We searched for the biaxial strain in the (001) plane that brings the volume per atom of Ni4Pd3SiGe4 (I4mm) to 14.23 Å³ within 0.02 Å³, calculating each setting with PET-OMat-S in UPET 0.3.1. Calculations are available only at -1, 0, +1 and +2 %, so the answer is limited to these settings.

Starting at 0 %, we obtain 14.09 Å³.

Given that stretching a crystal usually gives it more volume, a value that is too low points toward +1 %, and the run there gave 14.24 Å³.

That is close enough to the target, 14.23 Å³, and the search stops here after two runs.

An interpolation between the runs puts the point of exactly 14.23 Å³ near +0.93 %.